Task: find the biaxial strain in the (001) plane at which the density of Ca2In (Pnma) reaches 3.481 g/cm³, within 0.007 g/cm³. Each trial is an optB88-vdW calculation in CP2K 2026.2. Runs can only be set up at the following settings: -1, 0, +1 and +2 %.

The first run, at +2 %, gives 3.337 g/cm³.
So far the result is too low, and it is known that stretching a crystal usually lowers its density. The search therefore continues with 0 % and obtains 3.430 g/cm³.
The last two runs, joined by a straight line, point to about −1.1 %. At −1 %, the nearest setting available, the result is 3.480 g/cm³.
That is close enough to 3.481 g/cm³ to lie within the tolerance, so the search stops after three runs.